Using MACE-MPA-0 in MACE, we look through 9 crystals that contain aluminium one by one for a formation energy of -0.9119 eV/atom, within 0.0300 eV/atom. Earlier calculations give the following mean nearest-neighbour distances for the candidates.

| candidate | mean nearest-neighbour distance (Å) |
|---|---|
| HfVAl2Sb2 (F222) | 2.806 |
| Al2AsP (P3m1) | 2.416 |
| Mg3AlGaO6 (R3m) | 1.962 |
| Al2Cu (antifluorite) | 2.506 |
| AlCu2Ag (Heusler) | 2.637 |
| Al2CoPt3 (P4mm) | 2.554 |
| YAl2InN4 (P3m1) | 1.985 |
| AlGaInAs3 (P6_3mc) | 2.516 |
| TaAl4W (Imma) | 2.684 |

The choice is guided by earlier results for crystals that contain aluminium, in which candidates with a larger mean nearest-neighbour distance mostly have a higher formation energy.

A first calculation, for AlGaInAs3, yields a formation energy of -0.3334 eV/atom. Since the value is too high, a crystal with a smaller mean nearest-neighbour distance comes next. That is Al2AsP, at 2.416 Å, and it yields -0.5485 eV/atom. This is above the target, so we move to a crystal with a smaller mean nearest-neighbour distance, namely YAl2InN4 (1.985 Å), which gives -0.9263 eV/atom. That makes this the crystal we were after, and the search is complete.